This entry records a search for the biaxial strain in the (001) plane at which ZrHfSi2O8 (I-4m2) has a density of 6.14 g/cm³, to within 0.02 g/cm³. All runs use PBEsol in VASP. Calculations could be carried out only at the following settings: -4.5, -3, -1.5 and 0 %.

A first calculation was made at 0 %. It gave 5.81 g/cm³.

Since the value so far is too low and stretching a crystal usually lowers its density, the search continued with −3 %. This run gave 6.04 g/cm³.

A straight line through the last two runs reaches the target at about −4.3 %. The nearest available setting, −4.5 %, gave 6.15 g/cm³.

The result agrees with the target of 6.14 g/cm³ within the tolerance, so no further runs are needed. The search took three runs.